Matching a desired formation energy within a set of crystals that contain tin

Which of 13 crystals that contain tin reaches a formation energy of -0.8520 eV/atom, within 0.1000 eV/atom? To answer this, I computed the formation energy of one candidate at a time with r2SCAN in VASP.

The mean nearest-neighbour distance of every candidate is known from earlier calculations and is given in the following table.

| candidate | mean nearest-neighbour distance (Å) |
|---|---|
| ZnBeSn2As4 (I-42m) | 2.3895 |
| Ti6InSn (Pm-3) | 2.6915 |
| GeSnTe2 (P4/mmm) | 3.0914 |
| Li2SnTe3 (Cc) | 2.7391 |
| SiGeSn2O8 (I-4m2) | 1.7539 |
| Sr3HfSn2O9 (Cmmm) | 2.1992 |
| Zr5Sn4 (P6_3/mcm) | 2.9229 |
| Ca2SiSnP4 (I-4) | 2.4304 |
| SrSnP (P4/nmm) | 2.6603 |
| SnBi (NiAs type) | 3.1713 |
| Zn5SnTeSe5 (P3m1) | 2.4939 |
| GeSn3Se4 (I4/mmm) | 2.9053 |
| Ba3Ta2SnO9 (P6_3/mmc) | 2.1676 |

Earlier results for crystals that contain tin show that those with a larger mean nearest-neighbour distance mostly have a higher formation energy. I used this trend to guide the choice of candidates. I began with SnBi and found a formation energy of 0.1270 eV/atom. With the result too high, I selected Li2SnTe3, which has a smaller mean nearest-neighbour distance of 2.7391 Å. It yielded -0.7011 eV/atom. A straight line through the last two results puts the target at a mean nearest-neighbour distance of about 2.6603 Å. Of the remaining candidates, SrSnP comes closest, at 2.6603 Å, and it gave -0.8709 eV/atom. This crystal is therefore the one I was looking for.